Using CP2K with LDA, I determine at which biaxial strain in the (001) plane the density of ZnS (zinc blende) is 4.46 g/cm³, to within 0.01 g/cm³. The protocol allows runs at -3.6, -2.4, -1.2 and 0 % and at no other settings.

The first run, at 0 %, gives 4.33 g/cm³. The last run left the value too low. Given that stretching a crystal usually lowers its density, the next setting should be -1.2 %. With it I get 4.37 g/cm³. I estimate the target at about -3.9 % with a straight line through the previous two runs. Running at -3.6 %, the nearest setting, I obtain 4.46 g/cm³. This is close enough to 4.46 g/cm³, so no further run is needed.